# Which pressure brings CsLaTi2S6 (P-6m2) to the set lattice parameter c

Goal: find the pressure at which the lattice parameter c of CsLaTi2S6 (P-6m2) reaches 5.661 Å, within 0.005 Å. Calculations with PBEsol in GPAW 26.7.0 answer this. Runs are possible only at 0, 1.5, 3 and 4.5 GPa.

First run at 4.5 GPa gives 5.554 Å. Current result too low, and pressure usually shortens the lattice parameters, so the search moves to 1.5 GPa. Result: 5.624 Å. A linear estimate from the last two runs points to about −0.1 GPa. The closest available setting, 0 GPa, gives 5.664 Å. Target reached within the tolerance after three runs, so no further runs are needed.